**Search over biaxial strain in the (0001) plane for a target mean nearest-neighbour distance of SnBi4Te7 (P-3m1)**

I wanted to find the biaxial strain in the (0001) plane at which the mean nearest-neighbour distance of SnBi4Te7 (P-3m1) reaches 3.1325 Å, within 0.0010 Å, using rev-vdW-DF2 calculations in VASP 6.6.1. The available settings are limited to -1.5, -0.75, 0, +0.75 and +1.5 %, and I have no runs at any other value.

I began with a run at 0 %, which gave 3.1247 Å.

The value so far is too low. Since stretching a crystal usually moves its atoms apart, I moved to +0.75 %, which gave 3.1322 Å.

The result lies within the tolerance of the target, so no further runs are needed.